### GeBiSbSe4 (I-4m2): pressure required for a given density

This report covers a search for the pressure that gives GeBiSbSe4 (I-4m2) a density of 6.670 g/cm³ within 0.030 g/cm³, based on PBEsol calculations in the unnamed plane-wave code. Calculations are restricted to the settings 0, 1.5, 3, 4.5 and 6 GPa.

The first run, at 0 GPa, gives 6.493 g/cm³.

The result so far is too low, and pressure raises the density. On that basis the search continues with 1.5 GPa, which returns 6.659 g/cm³. The search ends here, since the result is close enough to the target. Total: two runs.